## Which of the crystals of three elements has the wanted maximum zone-centre phonon frequency without LO shift

Which of 12 crystals of three elements has a maximum zone-centre phonon frequency without LO shift of 309.34 cm⁻¹, within 20.00 cm⁻¹? To find out, the maximum zone-centre phonon frequency without LO shift is calculated with PET-MAD-S 1.6 in UPET for one candidate at a time.

The known values of the mean atomic mass for all candidates are collected in the table below.

```
candidate	structure	mean atomic mass (u)
Li2SiN2	I4/mmm	14.0
HfTaC2	P4/mmm	95.9
AlGaSe3	C2/m	66.7
TiNb2Si2	P4/mbm	58.0
MgCu2Se2	P-4m2	61.9
Cu4AuSn	F-43m	95.0
SrMgI4	R-3m	103.3
Nb4CN3	Cmmm	53.2
Cu2AgSn	Pm	88.4
NbRuN2	P-3m1	55.5
ZrNb3N4	I4/mmm	53.2
NaAgF2	P4/mmm	42.2
```

To guide the choice, we rely on earlier results for crystals of three elements: in these, a higher mean atomic mass is mostly found together with a lower maximum zone-centre phonon frequency without LO shift.

Starting with AlGaSe3, we obtain a maximum zone-centre phonon frequency without LO shift of 330.89 cm⁻¹.

Too high. Following the rule of thumb, we move to a higher mean atomic mass and calculate Cu4AuSn (95.0 u), which gives 311.43 cm⁻¹.

This value lies within the tolerance of the target, so this crystal is the one we were looking for.